Using SevenNet-0 in SevenNet, I searched for the share of Si replaced by Ge that gives Si2SnC3 (P3m1) a lattice parameter a of 3.390 Å, within 0.005 Å. Runs were possible only at 0, 16.7, 50, 83.3 and 100 %, so the answer is limited to these settings.

The run at 0 % comes first and gives 3.280 Å. The first run uses the setting at one end of the range and gives a value that is too low. Only settings on one side remain, so 50 % comes next. It gives 3.335 Å.

A linear estimate gives about 100 %. The nearest setting to that is 100 %, where the result is 3.389 Å. That is close enough to the target of 3.390 Å, and the search ends here.

I collect the runs from this section in the following table, in chronological order.

```
share replaced (%),a (Å)
0,3.280
50,3.335
100,3.389
```